Which of 12 films that contain germanium has a work function of 4.35 eV, to within 0.07 eV? To find out, the work function is calculated for one candidate at a time with PBEsol in GPAW.

Here are the candidates alongside their mean nearest-neighbour distance, as found in earlier calculations.

```
candidate         crystal structure                    film  mean nearest-neighbour distance (Å)
W3Si5Ge(100)                   Fmm2                   4.6 Å                                2.545
NiRuSiGe(001)                  P2_1                   9.4 Å                                2.355
HfGe2(001)                     Cmcm                   3.8 Å                                2.621
Ba3Ge8Sn7(11-20)                  –  8 Å, Ge at the surface                                2.903
TaSiGe(001)                      C2                  20.0 Å                                2.577
Ni2SiGe(010)                 Pmc2_1                   5.6 Å                                2.262
ZrGe(100)                      Pnma                   7.0 Å                                2.635
BaGe2(110)                 I4_1/amd                  10.0 Å                                2.754
TiNbSi3Ge(100)                   C2                   6.3 Å                                2.563
TiTaSi2Ge2(110)                F222                   8.4 Å                                2.542
NbWSi3Ge(010)                  Amm2                   6.9 Å                                2.575
Ba3Ge2(100)                P4_32_12                   6.2 Å                                3.024
```

Among films that contain germanium, a larger mean nearest-neighbour distance has usually gone together with a smaller work function. That pattern steers the search.

For W3Si5Ge(100), the first crystal calculated, the work function is 4.65 eV. The last result is too high. Going to a larger mean nearest-neighbour distance means ZrGe(100), with 2.635 Å, and its result is 2.84 eV. From the last two results, the linear estimate is a mean nearest-neighbour distance of about 2.560 Å. TiNbSi3Ge(100) comes nearest among those not yet tried, with 2.563 Å, and gives 4.35 eV. That settles it: this is the crystal that meets the target of 4.35 eV.